## Share of Al replaced by Ga as a control on the maximum zone-centre vibration frequency of Al2O3 (R-3c)

At which share of Al replaced by Ga would the maximum zone-centre vibration frequency of Al2O3 (R-3c) come to 715.7 cm⁻¹, within 3.0 cm⁻¹? We answered this with PBEsol runs in VASP. The search was limited to the settings for which runs were possible, namely 0, 25, 50, 75 and 100 %.

Starting at 75 %, we obtained 685.8 cm⁻¹.

As the value was too low and the direction unclear, we made a second run at 50 %. The result was 702.4 cm⁻¹.

Following a straight line through the previous two runs to about 30 %, we ran at the nearest setting, 25 %, and obtained 717.6 cm⁻¹.

This was within the tolerance, and the search ended after three runs.